### A crystal with a set Debye temperature, chosen from crystals of two elements

The Debye temperature of 13 crystals of two elements is calculated one by one with PET-OMat-S in UPET 0.3.1 until one comes within 20.00 K of 203.36 K.

Values of the mean nearest-neighbour distance for all candidates come from earlier calculations and are shown here.

| candidate | mean nearest-neighbour distance (Å) |
|---|---|
| CuAg3 (Cu3Au type) | 2.850 |
| Ni4Pt (R-3m) | 2.490 |
| Pt3W4 (I4mm) | 2.747 |
| SiO2 (R32) | 1.629 |
| CrN (rock salt) | 2.064 |
| AlCu8 (I4/mmm) | 2.566 |
| SnC3 (P-4m2) | 1.806 |
| GaSb (wurtzite) | 2.689 |
| MnCu5 (Cmmm) | 2.561 |
| CoAg3 (Cu3Au type) | 2.852 |
| MgO (wurtzite) | 1.993 |
| WGe (WC type) | 2.611 |
| YHg (R-3m) | 3.169 |

Since earlier results for crystals of two elements show that those with a larger mean nearest-neighbour distance mostly have a lower Debye temperature, the mean nearest-neighbour distance of each candidate offered a guide to where its Debye temperature would lie.

For the first candidate, MgO, the calculated Debye temperature is 597.05 K. This is above the target, and CoAg3 is chosen next for its larger mean nearest-neighbour distance of 2.852 Å. It yields 215.07 K. With a value of 215.07 K, CoAg3 meets the target of 203.36 K, after two runs in total.